Locating a crystal of specified transverse speed of sound among crystals of space group P4/mmm

Which of 9 crystals of space group P4/mmm has a transverse speed of sound of 3.9 km/s, within 0.1 km/s? The transverse speed of sound is calculated for one candidate at a time with PET-OMat-S in UPET 0.3.1.

Earlier calculations give the mean nearest-neighbour distance of every candidate, as set out in the following table.

| candidate | mean nearest-neighbour distance (Å) |
|---|---|
| CuPd2Sn | 2.795 |
| TiFe2Mo | 2.534 |
| FeNi2Mo | 2.534 |
| AuPd2Sn | 2.878 |
| MoSeO2 | 2.058 |
| CrMoO6 | 1.880 |
| Al6NiPtRh4 | 2.586 |
| AgPd2Sn | 2.856 |
| Ti2NbRu3 | 2.673 |

Within crystals of space group P4/mmm, earlier work shows that a lower transverse speed of sound is mostly found together with a larger mean nearest-neighbour distance, and candidates are chosen accordingly.

1. The search begins with CuPd2Sn, which gives 2.1 km/s.
2. The value lies below the target, so MoSeO2, whose mean nearest-neighbour distance of 2.058 Å is smaller, is calculated next, giving 3.9 km/s.

As the value meets the target of 3.9 km/s within the tolerance, the search ends with this crystal.